The question for Zn2GeSnN4 (Pc) is at which biaxial strain in the (010) plane its volume per atom reaches 12.756 Å³, within 0.010 Å³. We answer it with PET-OMat-S calculations in UPET 0.3.1. Keep in mind that the calculations can only be done at -1.5, -1, -0.5 and 0 %.

At 0 %, the first result is 12.835 Å³. So far the result is too high. We know that stretching a crystal usually gives it more volume, so that points to -1 % as the next setting. It gives 12.671 Å³.

A straight line through the last two runs reaches the target at about -0.48 %. The nearest available setting is -0.5 %, which gives 12.752 Å³. Close enough to the target of 12.756 Å³, so we are done after three runs.